This search looks for the pressure that gives Ca2ZrTiO6 (P4/mmm) a lattice parameter c of 4.026 Å, to within 0.003 Å. Each run is a rigid-ion Morse calculation in LAMMPS 22 Jul 2025. Runs can be made at 0, 2, 4 and 8 GPa only.

The first run, at 0 GPa, gives 4.055 Å. The result so far was too high. Since pressure usually shortens the lattice parameters, the next run used 4 GPa. It gave 4.026 Å. The result lies within the tolerance. No further runs were needed.